### Screening of crystals that contain chlorine for a chosen Young's modulus

The question is which of 14 crystals that contain chlorine has a Young's modulus of 49.1 GPa, within 4.0 GPa. The Young's modulus is calculated with PET-OMat-S in UPET, one candidate at a time.

For each candidate, the mean nearest-neighbour distance was calculated earlier. The table below collects these values.

```
candidate     structure  mean nearest-neighbour distance (Å)
NaTiNCl             R3m                               2.3469
Cu3Ag2BrCl4         R3m                               2.4105
Mn2In2N3Cl3       P-6m2                               2.2212
K3Co2Cl7         I4/mmm                               2.6454
CsCdI2Cl           Pmmm                               3.0907
BaClF            P4/nmm                               2.8772
V4HCl               P-1                               2.2183
Rb3BrCl2          P-6m2                               3.3881
K2PtCl6           Fm-3m                               2.6104
Cs2CdPbBr5Cl     P4/mmm                               3.0650
Ti4HCl             P2/m                               2.2704
KNa2Cl3            Immm                               2.8674
CoNiPCl            P3m1                               2.2117
Cs4NbBiCl12        R-3m                               2.7753
```

Earlier results for crystals that contain chlorine show a trend. Those with a larger mean nearest-neighbour distance mostly have a lower Young's modulus. This guides the choice of candidates.

Run 1: Mn2In2N3Cl3. Result: 35.4 GPa.

The last result is too low. A crystal with a smaller mean nearest-neighbour distance is next. This is CoNiPCl, with a mean nearest-neighbour distance of 2.2117 Å. It gives 46.2 GPa.

The tolerance is met. This crystal is the result of the search.